# Finding a target maximum zone-centre phonon frequency without LO shift among crystals that contain aluminium

The question was which of 10 crystals that contain aluminium comes to a maximum zone-centre phonon frequency without LO shift of 770.61 cm⁻¹, within 20.00 cm⁻¹. I calculated the maximum zone-centre phonon frequency without LO shift one candidate at a time with MACE-MPA-0 in MACE. From earlier calculations, the volume per atom of each candidate is already known, as the table below shows.

| candidate | structure | volume per atom (Å³) |
|---|---|---|
| YAlN2 | P4/nmm | 12.2 |
| ScAl3O6 | Cm | 9.9 |
| Lu2AlGa2N5 | I4mm | 11.3 |
| Al2Ga3InSb6 | P3m1 | 30.8 |
| ZrAlSiC | P4/mmm | 15.8 |
| Al2GaInSb4 | Pm | 31.4 |
| La2Al8Ru | P4/mmm | 20.4 |
| La2ScAl3O9 | Cmmm | 10.6 |
| Nb12AlAgPt2 | P2/m | 17.7 |
| CaZrAl2O6 | R32 | 10.1 |

For crystals that contain aluminium, earlier results show the volume per atom and maximum zone-centre phonon frequency without LO shift mostly move in opposite directions: where the volume per atom is larger, the maximum zone-centre phonon frequency without LO shift is mostly lower. That guided the choice.

1. For ZrAlSiC, the first one I calculated, the result was 439.14 cm⁻¹.
2. The value fell short, so I went on to ScAl3O6, whose volume per atom of 9.9 Å³ is smaller. It came out at 792.26 cm⁻¹.
3. On a straight line through the previous two points the target falls at a volume per atom of about 10.3 Å³. Taking the nearest candidate left, CaZrAl2O6 (10.1 Å³), gave 766.75 cm⁻¹.

That makes this crystal the one being looked for, and the search stops here.